Out of 13 crystals that contain sulfur, which one has a maximum zone-centre phonon frequency without LO shift of 465.6 cm⁻¹, within 10.0 cm⁻¹? We calculate maximum zone-centre phonon frequency without LO shift one candidate at a time with PET-OMat-S in UPET. From earlier calculations we already know the bulk modulus for every candidate. The table lists them.

| candidate | bulk modulus (GPa) |
|---|---|
| CdS (zinc blende) | 53.51 |
| GaCuSeS (P3m1) | 61.88 |
| MnZnCo4S8 (F-43m) | 88.90 |
| KLaTeS (R3m) | 29.46 |
| Hg6TeSeS4 (P3m1) | 42.99 |
| LaHS (P4/nmm) | 75.36 |
| SnPb4Se4S (C2/m) | 46.49 |
| Ca3Se2S (P-6m2) | 49.09 |
| Mg5HgTe5S (Cm) | 35.76 |
| KAsS2 (R-3m) | 46.03 |
| Cd2HgSeS2 (Imm2) | 48.76 |
| VIn2CS (P-6m2) | 74.91 |
| CdAg2SiSe2S2 (C2) | 50.47 |

In crystals that contain sulfur, the trend from earlier results is that the maximum zone-centre phonon frequency without LO shift is mostly higher where the bulk modulus is higher. We'll let that guide the choice. We begin with KLaTeS and get a maximum zone-centre phonon frequency without LO shift of 196.8 cm⁻¹. Since the result is below the target, we pick CdAg2SiSe2S2 with its higher bulk modulus of 50.47 GPa. That gives 466.8 cm⁻¹. This one meets the target of 465.6 cm⁻¹ within the tolerance, which makes it the crystal we were after.